The question here is at which biaxial strain in the (001) plane the volume per atom of W (bcc) reaches 15.55 Å³, within 0.04 Å³. I answered it with PBEsol calculations in VASP 6.6.1. I should say that runs are possible at -2, -1, 0, +1 and +2 % and at nothing in between.

The first run was at +2 %, with a result of 16.10 Å³. The value so far is too high. Since stretching a crystal usually gives it more volume, the next setting belongs on the side that corrects this, so I tried 0 %, which gives 15.72 Å³. A linear estimate from the last two runs gives about -0.9 %. The next run was therefore at -1 %, the nearest available setting, with a result of 15.55 Å³. This result is close enough to 15.55 Å³, so no further runs are needed. The search took three runs in total.